**Crystals of space group P-6m2 that contain indium screened for a given shear modulus**

The question was which of 13 crystals of space group P-6m2 that contain indium would give a shear modulus of 47.0 GPa, with a tolerance of 2.0 GPa. Candidates were calculated one after the other with MACE-MPA-0 in MACE 0.3.16.

Before the search began, we collected the formation energy of each candidate from earlier calculations, as shown in the table.

\begin{tabular}{lr}
\hline
candidate & formation energy (eV/atom) \\
\hline
Sc2AlInO6 & -2.958 \\
Y2GaInS6 & -1.248 \\
AlGaIn2Se6 & -0.491 \\
AlGaIn2O6 & -2.151 \\
Al2GaInS6 & -0.571 \\
Y2GaInO6 & -2.786 \\
Ti4AlInC2 & -0.726 \\
Sc2InCuO4 & -2.557 \\
GaInAg2O4 & -1.240 \\
GaInBi2O6 & -1.575 \\
InNi2Ag & 0.084 \\
AlGaIn2S6 & -0.622 \\
Zr4GaIn & -0.334 \\
\hline
\end{tabular}

Among crystals of space group P-6m2 that contain indium, earlier results indicated that the shear modulus was mostly lower where the formation energy was higher. The search was guided by this.

We started with Sc2InCuO4, which gave 53.0 GPa. Since the value was too high, the next candidate had a higher formation energy. This was AlGaIn2O6, with a formation energy of -2.151 eV/atom, and it gave 77.4 GPa. With AlGaIn2O6, the result moved away from the target although the rule of thumb suggested otherwise, so the formation energy was not the only factor at work. The search continued. With the result too high, we chose Ti4AlInC2, whose formation energy of -0.726 eV/atom was higher. Its calculation gave 82.8 GPa. Ti4AlInC2 did not follow the rule of thumb, and its result ended further from the target. The formation energy therefore did not fully decide the outcome, and we carried on. With the result too high, we chose InNi2Ag, whose formation energy of 0.084 eV/atom was higher. Its calculation gave 31.0 GPa. A linear estimate based on the last two results gave a formation energy of about -0.166 eV/atom. Zr4GaIn, with -0.334 eV/atom, came nearest of the candidates left and gave 47.3 GPa. This crystal met the requirement, and no further candidates were checked.